Which of 9 crystals of space group P4/mbm that contain silicon has a density of states near the Fermi level of 0.21 states/eV per atom, within 0.02 states/eV per atom? We calculate the density of states near the Fermi level with r2SCAN in VASP 6.6.1, one candidate at a time.

Previous calculations provide the volume per atom of all candidates, and the following table summarizes them.

| candidate | volume per atom (Å³) |
|---|---|
| LiY2Si2 | 21.510 |
| Hf3Si2 | 17.891 |
| Lu2Pd2Si | 19.433 |
| LiHg2Si2 | 19.634 |
| Zr3Si2 | 18.715 |
| LiRh2Si2 | 13.385 |
| Th3Si2 | 25.725 |
| La3Si2 | 28.237 |
| Sc2AlSi2 | 17.367 |

Earlier calculations on crystals of space group P4/mbm that contain silicon reveal a trend: the crystals with a larger volume per atom mostly show a higher density of states near the Fermi level as well. The search follows this trend.

For LiY2Si2, our first candidate, the calculation yields 0.57 states/eV per atom.

The value lies above the target. We therefore choose LiRh2Si2, with a smaller volume per atom of 13.385 Å³, and obtain 0.21 states/eV per atom.

This is the crystal the search looks for, and the search ends after two runs.